ZrPbSeO2 (P4/mmm): the pressure is sought at which the band gap equals 0.940 eV within 0.008 eV. Runs use PBE in CP2K. The available settings are limited to 0, 3, 6 and 12 GPa.

First run, at 12 GPa: 0.862 eV. The first run used the setting at one end of the range, and its value came out too low. That leaves only the settings on one side, so 3 GPa is tried next. It gives 0.981 eV. From a straight line through the two latest results, the target is expected near 6.1 GPa. At 6 GPa, the nearest setting available, the result is 0.940 eV. This meets the target of 0.940 eV within tolerance, so no further runs are needed.

All runs described above are listed below in the order performed.

| pressure (GPa) | band gap (eV) |
|---|---|
| 12 | 0.862 |
| 3 | 0.981 |
| 6 | 0.940 |